What pressure gives Nb2WS6 (P-6m2) the change in volume per atom we want?

The aim is to find the pressure that gives Nb2WS6 (P-6m2) a change in volume per atom of -2.182 %, within 0.100 %. This is worked out with a series of calculations using r2SCAN+D3(BJ) in VASP. The possible settings are 0.5, 1, 1.5 and 2 GPa. Runs at other values are not an option.

To begin with, a run at 0.5 GPa gives -1.154 %. The opening run sat at one end of the range of settings, and its value was too high. With only one direction left to explore, we move to 1.5 GPa, which produces -3.101 %. A straight line through the last two runs reaches the target at about 1.03 GPa. The nearest available setting is 1 GPa, which gives -2.169 %. This meets the target of -2.182 % within the tolerance, so no further runs are needed. In all, the search took three runs.